**Finding the biaxial strain in the (001) plane that gives Mn3Ni2AgP3 (Amm2) the in-plane stress we want**

For Mn3Ni2AgP3 (Amm2), we look for the biaxial strain in the (001) plane that brings the in-plane stress to −1.7 GPa, within 0.3 GPa. Each run uses PBEsol in Quantum ESPRESSO. The settings we can actually compute are -1.6, -0.8, +0.8 and +1.6 %, and that is the full list.

Running first at +1.6 %, we get 3.4 GPa. Right now we are too high. Here the physics helps: more stretching needs more tensile stress. That points us to −0.8 %, which gives −1.5 GPa. This one lands close enough to −1.7 GPa, inside the tolerance, and the search ends.